# How the pressure changes the band gap of MnI2 (CdI2 type)

The target is a band gap of 1.27 eV for MnI2 (CdI2 type). A deviation of up to 0.04 eV is acceptable. We change the pressure and calculate with r2SCAN in GPAW 26.7.0. The crystal structures were relaxed before these calculations. This was done with another method, rev-vdW-DF2. Keep in mind that only a few settings are available. They are 0, 2, 4, 6 and 8 GPa.

Let us start with 4 GPa. The result is 1.46 eV.

The result is above the target. We do not yet know the direction to move. We try 6 GPa and get 1.26 eV. The result is close enough to the target of 1.27 eV. We can stop the search now.